## Finding the biaxial strain in the (0001) plane that gives ZnSiN2 (R3m) a chosen elastic constant C33

The aim is to find the biaxial strain in the (0001) plane giving ZnSiN2 (R3m) an elastic constant C33 of 430.4 GPa, accurate to 5.0 GPa. Each run is a PBEsol calculation in Quantum ESPRESSO. The runs are restricted to -4.5, -3, -1.5 and 0 %. No other settings can be used.

We start at -4.5 %, which gives 468.9 GPa. The first run used the setting at one end of the range, and its value came out too high. That leaves only the settings on one side, so -3 % is tried next. It gives 432.8 GPa. That is close enough to the target of 430.4 GPa, and the search stops after two runs.